**SiGeO4 (I4_1md): determination of the strain along [001] under uniaxial stress required for a specified minimum direct gap**

The aim is to establish, by GLLB-SC calculations in GPAW 26.7.0, the strain along [001] under uniaxial stress at which the minimum direct gap of SiGeO4 (I4_1md) equals 5.18 eV to within 0.01 eV. Structural relaxation was carried out separately, with PBEsol, prior to these calculations. For this study, calculations are possible at 0, +0.75, +1.5 and +2.25 % and at no other setting.

A first calculation at 0 % yields 5.28 eV. Because the first setting was at the edge of the range and its value was too high, the remaining settings all lie in one direction. +1.5 % follows and returns 5.09 eV. A straight line through the last two runs suggests +0.79 %. The nearest setting that can be used is +0.75 %, giving 5.18 eV. That lies within tolerance, and no further runs are needed.